### Determination of the strain along [11-20] under uniaxial stress giving a set uniaxial stress for BiFeO3 (R3c)

For BiFeO3 (R3c), which strain along [11-20] under uniaxial stress gives a uniaxial stress of -1.12 GPa within 0.10 GPa? Calculations with PBE in VASP 6.6.1 decide. Restriction: the setting is limited to -1, -0.5, +0.5 and +1 %.

Run 1 (+0.5 %): 0.58 GPa. It is known that more stretching needs more tensile stress. With the value too high, the search moves to -1 %, which gives -1.11 GPa. This is within the tolerance, and the search ends.